The biaxial strain in the (10-10) plane at which Al4GaInN6 (P3m1) reaches a chosen density

The question was at which biaxial strain in the (10-10) plane the density of Al4GaInN6 (P3m1) comes to 4.384 g/cm³, within 0.009 g/cm³. I answered it by calculations with PET-OMAD-S in UPET 0.3.1. Please keep in mind that the runs are restricted to 0, +1, +2 and +3 %.

The starting point was 0 %, where the result was 4.565 g/cm³.

It is known that stretching a crystal usually lowers its density. As the value was too high, the next run used +1 %, and the result was 4.506 g/cm³.

A linear estimate from the last two runs places the target at about +3.1 %. I ran the nearest available setting, +3 %, and obtained 4.389 g/cm³.

With this result the target is met within the tolerance, after three runs.